Biaxial strain in the (001) plane and the Fermi velocity of InFePN (Pmm2)

The goal is the biaxial strain in the (001) plane at which InFePN (Pmm2) has a Fermi velocity of 3.3 ×10⁵ m/s, to within 0.1 ×10⁵ m/s. Runs use PBEsol in VASP. Runs are restricted to -1.5, 0, +1.5 and +3 %, and no other settings can be requested.

A first run at -1.5 % yields 3.9 ×10⁵ m/s.

+1.5 % is tried next and gives 3.5 ×10⁵ m/s. It was the only direction left, because the first run used an extreme setting and its value was too high.

A straight line through the two latest runs hits the target near +3.0 %, so the next run is at +3 %. It gives 3.3 ×10⁵ m/s.

This matches the target of 3.3 ×10⁵ m/s within tolerance. The search stops after three runs.